Ga3InSe3S (P3m1): band gap controlled by biaxial strain in the (0001) plane

At which biaxial strain in the (0001) plane does Ga3InSe3S (P3m1) attain a band gap of 0.294 eV, to within 0.020 eV? This was determined from rev-vdW-DF2 calculations performed with VASP. Calculations are available only at the following settings: -1, 0, +1 and +2 %.

We began at +2 %, which yields 0.190 eV. The first run used the extreme setting and returned a value that was too low. This left settings on a single side of it, of which 0 % was tried next. The result was 0.464 eV.

Drawing a straight line through the two most recent runs gives an estimate of about +1.2 %. The nearest setting available is +1 %, which yields 0.303 eV. The result is within the tolerance, so no further runs were required.